To find the biaxial strain in the (001) plane at which Mg2ZnO3 (I4/mmm) has a volume per atom of 9.284 Å³, within 0.010 Å³, a series of rigid-ion Morse calculations was run in LAMMPS. Runs can be performed at -0.75, 0, +0.75 and +1.5 %, and at no settings in between.

We start at 0 %, where the calculation yields 9.370 Å³. At this point the result is too high. It is known that stretching a crystal usually gives it more volume. This points the search toward -0.75 %, where the value is 9.281 Å³. That value is close enough to the target of 9.284 Å³, and no further runs are needed. Between the runs, the value would equal 9.284 Å³ exactly at roughly -0.725 %, by interpolation.